Screening of crystals that contain silver for a wanted elastic constant C13

Which of 8 crystals that contain silver has an elastic constant C13 of 70.82 GPa, within 2.00 GPa, is determined with SevenNet-0 in SevenNet 0.13.0, the elastic constant C13 being calculated for one candidate at a time.

The table below lists the formation energy of the candidates as known from earlier calculations.

```json
[
  {"candidate": "NiAgSn2", "structure": "P-3m1", "formation energy (eV/atom)": -0.134},
  {"candidate": "Ag5Au4", "structure": "I4/mmm", "formation energy (eV/atom)": -0.049},
  {"candidate": "SrAgSCl", "structure": "P4/nmm", "formation energy (eV/atom)": -1.405},
  {"candidate": "AlAg", "structure": "R-3m", "formation energy (eV/atom)": -0.066},
  {"candidate": "CrAgTeSe", "structure": "R3m", "formation energy (eV/atom)": -0.276},
  {"candidate": "Al3CuAg", "structure": "P3m1", "formation energy (eV/atom)": -0.087},
  {"candidate": "Zn2GaAgS4", "structure": "I-42m", "formation energy (eV/atom)": -0.650},
  {"candidate": "AlAgO2", "structure": "R-3m", "formation energy (eV/atom)": -1.985}
]
```

Among crystals that contain silver, a higher elastic constant C13 is mostly seen where the formation energy is higher, according to earlier results. This guides the selection.

For SrAgSCl, taken first, the elastic constant C13 is found to be 33.11 GPa. The value lies below the target. The next candidate, NiAgSn2, has a higher formation energy (-0.134 eV/atom) and yields 70.72 GPa. This crystal matches the target of 70.82 GPa, and the search is stopped.